Calculations with rigid-ion Morse in LAMMPS determine which biaxial strain in the (0001) plane brings the volume per atom of Mg5Zn3O8 (R3m) to 9.283 Å³, within 0.010 Å³. For this search, runs are limited to -1, -0.5, 0, +0.5 and +1 %.

At 0 %, the first calculation yields 9.423 Å³. So far the result is too high. It is known that stretching a crystal usually gives it more volume. The next setting is therefore −1 %, and it yields 9.277 Å³. This meets the target of 9.283 Å³ within the tolerance, and the search is complete after two runs. Interpolation between the runs places an exact value of 9.283 Å³ at about −0.959 %.